### Identifying, among crystals of space group Pmm2, a crystal of given effective hole mass

This search looks for a crystal with an effective hole mass of 0.21 mₑ, within 0.02 mₑ, among 14 crystals of space group Pmm2. Each candidate is calculated separately with LDA as implemented in VASP 6.6.1.

The band gap of each candidate is known from earlier calculations and is listed below.

```
candidate,band gap (eV)
SrTiSeO2,1.0
ZrSnPb2O6,2.3
BaZrSnPbO6,3.2
BeCdSeS,1.5
Cd4Te2SeS,0.4
AlGaIn2P4,1.3
Ta3SbO10,1.5
In4AsP3,0.3
TiSnPb2O6,2.3
Si11Ge,0.4
Ga4AsP3,1.2
Zn2Cd2SeS3,1.0
Zr2SnPbO6,1.5
Al3Ga5N8,2.2
```

Within crystals of space group Pmm2, earlier results associate a larger band gap mostly with a larger effective hole mass, which guides the choice.

The first candidate is ZrSnPb2O6, with a calculated effective hole mass of 0.61 mₑ. The result is too high. The next candidate therefore has a smaller band gap: BeCdSeS, at 1.5 eV, which gives 0.33 mₑ. A straight line through the last two results places the target at a band gap of about 1.2 eV. Of the remaining candidates, Ga4AsP3 comes closest, at 1.2 eV, and gives 0.18 mₑ. The last two results, taken on a straight line, reach the target at a band gap of approximately 1.3 eV. The candidate closest to this value is AlGaIn2P4 (1.3 eV), for which the result is 0.21 mₑ. The value is within the tolerance of the target, so this is the crystal that was looked for, and four runs were needed.